The question for LiNb2AlO6 (Pmm2) is at which pressure its lattice parameter c reaches 3.984 Å, within 0.003 Å. I am answering it with PBEsol calculations in SIESTA 5.4.2. I have set up calculations at 0, 2, 4, 6 and 8 GPa only. Settings between these values are not possible.

At 0 GPa I get 3.991 Å. The value so far was too high. Since pressure usually shortens the lattice parameters, I moved to 2 GPa, on the side this points to, and obtained 3.978 Å. I found no setting that works. The target of 3.984 Å falls between the results for 0 GPa and 2 GPa, and there is no available setting between these two. Both results miss the tolerance. The closest is 2 GPa, at 3.978 Å. Interpolating linearly, I estimate that the target would be reached at about 1.1 GPa.